The task is to find the share of O replaced by S at which BeO (P4_2/mnm) has a density of 2.91 g/cm³, within 0.03 g/cm³. I use r2SCAN calculations in VASP for it. The available runs cover 0, 25, 87.5 and 100 %, with nothing in between.

The first result, at 100 %, is 2.25 g/cm³.

A value below the target came from the very first run, which used an extreme setting. Only the settings on the opposite side are left, and 25 % is tried next, giving 2.68 g/cm³.

Since the last step goes the right way without getting there, I try 0 %, further on, and get 2.91 g/cm³.

It falls within the tolerance, which ends the search after three runs.